The aim here is a band gap of 0.47 eV for WMoTe3Se (P3m1), to within 0.01 eV, by adjusting the biaxial strain in the (0001) plane. Each trial is a calculation with rev-vdW-DF2 in VASP 6.6.1. The calculations can only be carried out at a fixed set of settings, namely -1, -0.5, 0, +0.5 and +1 %.

The search opens at 0 %, with a result of 0.62 eV. That is too high, and a single run does not show which way to move, so a second run is made at +0.5 %. It gives 0.54 eV. The last two points, joined by a straight line, suggest about +0.94 %. So the next run is at +1 %, the nearest setting, with a result of 0.46 eV. With this, the target of 0.47 eV is met within the tolerance, and no further runs are needed.